### A search among crystals of space group I-42m for a chosen maximum zone-centre phonon frequency without LO shift

Among 9 crystals of space group I-42m, I looked for one with a maximum zone-centre phonon frequency without LO shift of 487 cm⁻¹, within 7 cm⁻¹, calculating the maximum zone-centre phonon frequency without LO shift with PET-MAD-S 1.6+D3(BJ) in UPET for one candidate at a time.

The table below lists the mean atomic mass of each candidate, which was known beforehand:

```
candidate   mean atomic mass (u)
GaCd2AgS4                  66.33
AgAu2PSe4                 106.08
CdAg2SnTe4                119.66
Cu2HgSiS4                  60.50
Li2GaInS4                  40.83
GaCd2AuS4                  77.47
K3PS4                      34.56
GaCd2CuS4                  60.79
CdAg2SiTe4                108.33
```

In earlier results for crystals of space group I-42m, the mean atomic masses and maximum zone-centre phonon frequencies without LO shift mostly move in opposite directions, a higher mean atomic mass going with a lower maximum zone-centre phonon frequency without LO shift. I used this when choosing among the candidates.

For CdAg2SnTe4, the first candidate, the result was 178 cm⁻¹. This value is too low. A lower mean atomic mass was called for, so I chose K3PS4, at 34.56 u, which gave 536 cm⁻¹. A linear estimate from the last two results gives a mean atomic mass of about 46.21 u. The closest remaining candidate is Li2GaInS4, with 40.83 u, which gave 408 cm⁻¹. I regret that the search ended without finding a crystal that meets the requirement. By the rule that guided it and by the results obtained, the mean atomic mass of the wanted crystal should fall between 34.56 u and 40.83 u. No untried candidate lies in that interval. Of all the crystals computed, K3PS4 came closest, with 536 cm⁻¹.